Biaxial strain in the (001) plane and the density of FePd6Sb (P4/mmm)

Calculations with LDA in VASP 6.6.1 are used to find the biaxial strain in the (001) plane at which FePd6Sb (P4/mmm) attains a density of 11.57 g/cm³, to within 0.02 g/cm³. Calculations are available only at the settings -1.5, 0, +1.5 and +3 %.

A first calculation at 0 % yields 11.61 g/cm³.
Physical reasoning fixes the next step. The present value is too high, and stretching a crystal usually lowers its density, so the search continues with +1.5 %, giving 11.51 g/cm³.
No available setting meets the target within the tolerance. The target of 11.57 g/cm³ lies between the results for the neighbouring settings 0 % and +1.5 %, but neither result is close enough. The nearest is 0 %, with 11.61 g/cm³, and a linear interpolation between the two reaches the target at about +0.6 %.